# Interlayer binding energy across sheets that contain sulfur: a screening study

Among 8 sheets that contain sulfur, the search is for one with an interlayer binding energy of 0.240 J/m² within 0.005 J/m², using rev-vdW-DF2 calculations in Quantum ESPRESSO, one candidate at a time. For each candidate, the layer spacing is already known from earlier calculations:

| candidate | form | layer spacing (Å) |
|---|---|---|
| MoSeS | turned 180°, S over a hollow | 6.42 |
| HfSeS | parallel, Se over S | 6.61 |
| NiSO | turned 180°, O over O | 4.50 |
| SnSeS | parallel, Se over Sn | 6.20 |
| In2SeS | parallel, S over In | 8.27 |
| SnTeS | parallel, Te over Sn | 6.37 |
| TaS2 | turned 180°, S over Ta | 6.14 |
| WS2 | turned 180°, S over S | 6.79 |

Earlier results for sheets that contain sulfur show that those with a larger layer spacing mostly have a lower interlayer binding energy, and this guides the choice.

For SnTeS, the first candidate, the interlayer binding energy comes out as 0.316 J/m².

With the result too high, WS2 is chosen for its larger layer spacing of 6.79 Å. It yields 0.236 J/m².

With this result, the crystal sought has been found.